The search covers 11 germanium-doped crystals. The goal is a substitution energy within 0.07 eV of 1.80 eV, computed with PBE in the unnamed code for one candidate after another.

Each candidate's change in volume per atom is already available from earlier calculations, as shown here.

| candidate | crystal structure | defect | change in volume (%) |
|---|---|---|---|
| TiTaSi4 | C2/m | Ge-doped, cell of 36 atoms | 0.51 |
| GaN | wurtzite | Ge-doped, cell of 36 atoms | 1.07 |
| Mg6BiSbAs2 | Fmm2 | Ge-doped, cell of 50 atoms | −0.08 |
| Al3Cu2 | P-3m1 | Ge-doped, +1.6% biaxial strain in the (0001) plane, cell of 45 atoms | 0.42 |
| Nb3Al8 | C2/m | Ge-doped, cell of 33 atoms | 0.05 |
| TiTaAl2 | P2/m | Ge-doped, cell of 36 atoms | −0.08 |
| TiAl10Mo | R-3 | Ge-doped, cell of 48 atoms | 0.02 |
| AlGaPN | R3m | Ge-doped, cell of 28 atoms | 2.15 |
| AlGaIn2P4 | P3m1 | Ge-doped, cell of 32 atoms | 0.58 |
| NiSi | Pnma | Ge-doped, cell of 32 atoms | 0.79 |
| Rb3As | P6_3/mmc | Ge-doped, cell of 24 atoms | 2.22 |

Earlier results for germanium-doped crystals show that those with a larger change in volume per atom mostly have a higher substitution energy. This guides the choice.

For Ge-doped Nb3Al8, the first candidate, the calculated substitution energy is 0.17 eV. Since the value falls short of the target, we pick Ge-doped AlGaPN, with a larger change in volume per atom of 2.15 %. Its result is 1.09 eV. The last result is below the target, so Ge-doped Rb3As follows, whose change in volume per atom of 2.22 % is larger. It yields 1.81 eV. This crystal is the match, and the search concludes.